### Search over pressure for the maximum zone-centre phonon frequency without LO shift of TiPbSO2 (P4/mmm)

The pressure giving TiPbSO2 (P4/mmm) a maximum zone-centre phonon frequency without LO shift of 428.4 cm⁻¹ (within 2.0 cm⁻¹) is sought. Each run uses PBEsol in GPAW. Runs are available only at 0, 2.5, 5 and 7.5 GPa.

At 0 GPa: 386.6 cm⁻¹. Result of the first run is below the target. That run already sat at the limit of the range, so the search can only move one way. 2.5 GPa gives 399.3 cm⁻¹. Estimate by straight line: 8.2 GPa. Next run at 7.5 GPa: 427.2 cm⁻¹. That meets the tolerance. No further runs needed.